I ask at which share of Si replaced by Ti the band gap of SiO2 (P6_3/mmc) reaches 4.3 eV, within 0.1 eV, and answer it with PBEsol calculations in VASP. For this question I am restricted to runs at 0, 25, 50, 75 and 100 %.

The run at 50 % comes first and gives 4.1 eV.

This lies too low, but from one point I cannot tell which way the setting should move. A second run at 25 % gives 4.3 eV. This result lies close enough to 4.3 eV, and the search ends after two runs.